At which biaxial strain in the (0001) plane does the static permittivity of KSrCO3F (P-6m2) come to 11.1, within 0.2? This is answered by PBEsol calculations carried out in VASP 6.6.1. Results can be obtained at -3, -2, -1 and 0 % and at no intermediate or additional settings.

At −3 %, a value of 9.1 is obtained.

The opening run at the outermost setting gave too low a value. The search was accordingly continued on the only side left, with −1 %, for which 11.0 was obtained. Since the target is reached within the tolerance, the search is complete.